At what biaxial strain in the (111) plane does the density of SrZrO3 (cubic perovskite) reach 5.15 g/cm³, within 0.01 g/cm³? Calculations with PBE in GPAW answer this. Only 0, +1, +2 and +3 % can be used as settings.

At 0 %, the first result is 5.21 g/cm³. So far the result is too high. Since stretching a crystal usually lowers its density, the search moves to +1 %. The value there is 5.15 g/cm³. This lies close enough to the target of 5.15 g/cm³. The search stops after two runs.